The question addressed here is the biaxial strain in the (001) plane needed for the volume per atom of Co3SnC (Pm-3m) to reach 11.050 Å³ within 0.030 Å³. It is answered by PET-OMat-S calculations run in UPET 0.3.1. Calculations are available only at -2.4, -1.2, 0, +1.2 and +2.4 %.

The search starts at 0 %, where the result is 11.321 Å³. It is known that stretching a crystal usually gives it more volume. Given a result that is too high, the search continued with -1.2 %, which gave 11.178 Å³. From a linear estimate through the last two points, the target lies at about -2.3 %. The next run therefore uses -2.4 % and gives 11.034 Å³. The value falls within the tolerance, which ends the search after three runs.